Among 12 films that contain zirconium, one is sought whose density of states near the Fermi level equals 1.22 states/eV per atom to within 0.04 states/eV per atom. Candidates are calculated in turn with PBEsol, using Quantum ESPRESSO. The table below gives, for each candidate, the mean nearest-neighbour distance obtained in earlier calculations.

| candidate | crystal structure | film | mean nearest-neighbour distance (Å) |
|---|---|---|---|
| ZrTiS2(110) | P4mm | 9.8 Å | 2.457 |
| ZrHf(11-20) | WC type | 4.8 Å | 2.944 |
| Zr2Rh(101) | I4/mcm | 8.4 Å | 2.655 |
| ZrB2(11-20) | P6/mmm | 4.7 Å | 1.999 |
| Zr3Cu2Rh(100) | Cmmm | 4.5 Å | 2.610 |
| Zr6CN5(010) | Cmmm | 20.6 Å | 2.247 |
| ZrAgAu(110) | – | 10 Å, Ag at the surface | 2.866 |
| ZrHfMo2C4(010) | C2/m | 4.7 Å | 2.107 |
| ZrTi2WC4(11-20) | R-3m | 4.7 Å | 2.106 |
| ZrCuSiAs(100) | P4/nmm | 7.3 Å | 2.481 |
| ZrHfSi2(010) | Pmc2_1 | 15.7 Å | 2.560 |
| ZrAuPd(110) | – | 10 Å, Pd at the surface | 2.723 |

Earlier results for films that contain zirconium show that those with a larger mean nearest-neighbour distance mostly have a higher density of states near the Fermi level. This guides the choice of candidates.

ZrAuPd(110) is calculated first and gives 0.56 states/eV per atom. A larger mean nearest-neighbour distance is called for, as the last value was too low. For ZrHf(11-20), with a mean nearest-neighbour distance of 2.944 Å, the calculation gives 1.25 states/eV per atom. Its value lies within the tolerance, and this crystal is accordingly the one that was sought. The search required two runs.